The question addressed is which pressure gives HfSe2 (CdI2 type) a lattice parameter c of 5.80 Å to within 0.01 Å. The answer comes from a series of PBE+D3(BJ) calculations in VASP 6.6.1. Calculations are limited to a fixed set of settings, namely 0, 1, 2 and 4 GPa.

The search begins at 0 GPa, where the calculation gives 6.08 Å. The latest result is too high. The next setting is taken from the side indicated by the fact that pressure usually shortens the lattice parameters, so the search proceeds to 2 GPa, where the value is 5.91 Å. A linear estimate based on the last two runs gives about 3.3 GPa, and the run at the nearest available setting, 4 GPa, results in 5.80 Å. With this, the target of 5.80 Å is met within the tolerance, and no further runs are needed.